Pressure as a control on the volume per atom of AlCo (CsCl type)

We sought the pressure at which the volume per atom of AlCo (CsCl type) reached 10.424 Å³ to within 0.030 Å³, using LDA calculations in CP2K. The available runs covered 0, 3, 6, 9 and 12 GPa and no other settings.

We started at 0 GPa, which gave 10.839 Å³.

Because pressure lowers the volume per atom, and the value so far was too high, we moved to 3 GPa. It gave 10.688 Å³.

A linear estimate from the last two runs put the target near 8.2 GPa, so we ran at 9 GPa, the closest setting available. It gave 10.415 Å³.

That result lay close enough to the target of 10.424 Å³, so no further runs were made.